Using MACE-MPA-0 in MACE, we calculate the shear modulus of one candidate at a time, looking among 13 crystals of 5 elements for one that gives 66 GPa within 3 GPa. From earlier calculations, we already know the formation energy of each candidate. They are listed here.

| candidate | structure | formation energy (eV/atom) |
|---|---|---|
| BaSrHfSnO6 | P4/nmm | -2.93 |
| HfSiGe2Sn4O16 | Fmmm | -2.08 |
| MgGaInSnN4 | Pm | -0.29 |
| Zn4AsPH2O10 | P1 | -1.69 |
| Al2GaB3P3N3 | P31m | -0.57 |
| Ba4ZrHf2TiO12 | P4/mmm | -3.41 |
| Al3GaIn6B2Sb12 | P1 | 0.04 |
| MnFe5Co2NiPt | Pm | 0.00 |
| BaSrTiPbO6 | F-43m | -2.52 |
| NaLiNbSbS6 | R3 | -0.71 |
| Zn2Cu4GeSnSe8 | Amm2 | -0.38 |
| ZrTi2VC2N2 | P2/m | -1.19 |
| NiPd6PtSi4Ge4 | Cm | -0.49 |

A useful pattern from earlier results: among crystals of 5 elements, a higher formation energy mostly comes with a lower shear modulus. We will use this as a guide. We start with BaSrHfSnO6. The calculation gives 91 GPa. The result is above the target. Following the rule of thumb, we move to a higher formation energy and choose BaSrTiPbO6 (-2.52 eV/atom), which gives 67 GPa. We are now close enough to the target of 66 GPa, and this crystal is the one we wanted.